We look for a crystal with a maximum zone-centre phonon frequency without LO shift of 712.47 cm⁻¹, within 20.00 cm⁻¹, among 10 crystals of four elements. Candidates are calculated one at a time with PBE, using VASP.

Below is a table of the candidates and their known mean atomic mass.

```
candidate   structure  mean atomic mass (u)
KAgSnF6         F-43m                 42.19
LaScGa2O6      P4/mmm                 41.93
AlGaIn2N4          Cm                 47.80
Zr2HfSiO8       P-4m2                 43.08
AlInSbAs          R3m                 84.62
MgZnCd2Te4        I-4                103.11
TiNiRuW          P4mm                 97.87
SrHfAl2O6         R32                 41.61
CoCuSbP          P3m1                 68.80
LaScAl2O6        Imm2                 33.38
```

Since earlier results for crystals of four elements mostly pair a higher mean atomic mass with a lower maximum zone-centre phonon frequency without LO shift, the mean atomic mass of each candidate serves as a guide to its maximum zone-centre phonon frequency without LO shift.

A first calculation for KAgSnF6 gives a maximum zone-centre phonon frequency without LO shift of 517.39 cm⁻¹. The result is below the target. We therefore move to a crystal with a lower mean atomic mass, namely LaScAl2O6 (33.38 u), which gives 723.30 cm⁻¹. That value is close enough to 712.47 cm⁻¹, so this crystal is the one sought, found after two runs.